The question is which biaxial strain in the (010) plane gives Sb4Te3Se2S (Cm) a density of 5.867 g/cm³, to within 0.020 g/cm³. I answered it with PBEsol calculations in VASP 6.6.1. Runs are only available at 0, +1.5, +3 and +4.5 %.

First run at 0 %, result 6.280 g/cm³.

Stretching a crystal usually lowers its density. With the current value too high, that points to +3 %, and the run there gives 6.000 g/cm³.

A straight line through the last two runs reaches the target at about +4.4 %. The nearest available setting is +4.5 %, which gives 5.859 g/cm³.

That meets the target of 5.867 g/cm³ within the tolerance, so no further runs are needed.